## Finding the thickness of a film with (001) faces that gives CaSe (rock salt) a wanted electron affinity

The question is which thickness of a film with (001) faces gives CaSe (rock salt) an electron affinity of 2.75 eV, allowing a deviation of 0.01 eV. I answer it with GPAW, at the PBEsol level. I can only run calculations at the following settings: 5.9, 8.8, 11.8 and 14.7 Å.

Beginning with 5.9 Å, I get 2.60 eV.
The first run used a setting at one end of the available range, and its result was too low. Only the settings on one side of it are left, so I run 8.8 Å next. It gives 2.63 eV.
The last step went the right way but not far enough, so I go on to 14.7 Å. It gives 2.75 eV.
This is within the tolerance, so I stop here.